# Searching among crystals of four elements for a chosen effective hole mass

The aim is to find which of 11 crystals of four elements has an effective hole mass of 1.2 mₑ, within 0.1 mₑ. The effective hole mass is calculated with r2SCAN in the unnamed plane-wave code, one candidate at a time. The table below gives the band gap of each candidate, taken from earlier calculations.

```
candidate           band gap (eV)
Ga3In2AsN4 (P1)              0.59
La3Ti2N3O4 (I-4m2)           1.39
Mg2BiSb3O12 (Cmm2)           1.16
GaIn5As3P3 (P31m)            0.52
AlGaSbP (P3m1)               0.69
Cu2B2SeS3 (C2)               1.80
BaMg2Hg3O6 (C2/m)            2.46
LaMnBiO (P4/nmm)             0.65
MgGaInO4 (Imma)              2.93
La2BeSb2Te (P-6m2)           0.94
YScInN3 (I4mm)               1.06
```

Previous work on crystals of four elements indicates that a larger band gap usually accompanies a larger effective hole mass. This relation helps decide which candidate to try next.

The search starts with Ga3In2AsN4. Its calculated effective hole mass is 0.2 mₑ. The value is below the target. The next candidate therefore has a larger band gap: Cu2B2SeS3, at 1.80 eV, gives 0.5 mₑ. The result lies below the target, so the next choice is BaMg2Hg3O6, with a larger band gap of 2.46 eV. This gives 2.6 mₑ. The search for a crystal with a target of 1.2 mₑ stops here without a result. Judging from the computed values and the guiding rule, such a crystal would need a band gap between 1.80 eV and 2.46 eV, and no candidate left to try lies in that interval. The nearest value came from Cu2B2SeS3, which reached 0.5 mₑ.